Calculations with PBEsol in SIESTA are used to find the strain along [001] under uniaxial stress at which the volume per atom of GaAs (zinc blende) comes to 23.35 Å³, to within 0.02 Å³. Calculations are available only at -1.5, 0, +1.5 and +3 %.

Starting at 0 %, the calculation gives 23.20 Å³. The value obtained so far is too low. Since stretching a crystal usually gives it more volume, the next setting is +1.5 %, which gives 23.34 Å³. With this result inside the tolerance, the search is complete after two runs.